The search covers 11 crystals with the rock-salt structure, looking for a degree of spin polarisation near the Fermi level of 92.4 % within 1.0 %, and each candidate is calculated individually with PBEsol in VASP 6.6.1.

From earlier calculations, the volume per atom of each candidate is already known:

| candidate | volume per atom (Å³) |
|---|---|
| FeAs | 14.51 |
| TbS | 20.48 |
| PrO | 14.84 |
| EuS | 23.31 |
| DyP | 21.70 |
| ErSb | 28.80 |
| CoO | 8.99 |
| FeSi | 12.51 |
| VSe | 17.61 |
| SmO | 15.10 |
| TmAs | 23.30 |

For crystals with the rock-salt structure, earlier results show that the degree of spin polarisation near the Fermi level is mostly higher where the volume per atom is larger, so the search follows that trend.

The first candidate is DyP, and its degree of spin polarisation near the Fermi level comes out at 94.9 %.

That is too high, so the next candidate should have a volume per atom that is smaller: TbS, with 20.48 Å³. It gives 93.4 %.

This is the one we were after, which ends the search after two runs.